Sought: the strain along [110] under uniaxial stress that brings the transverse strain of LiLaBi2 (P4/nmm) to 0.20 %, within 0.06 %. Each run uses PET-OMat-S in UPET 0.3.1. The choice is limited to -1.5, -0.75, +0.75 and +1.5 %, since calculations are possible at these settings and at no others.

The search begins at -1.5 %, with a result of 0.50 %. It is known that a crystal that is stretched in one direction usually shrinks across it. Because the current value is too high, the next run used +0.75 % and obtained -0.25 %. A straight line through the last two runs reaches the target at about -0.60 %. The nearest available setting, -0.75 %, gives 0.17 %. Since the result is within the tolerance, the search ends.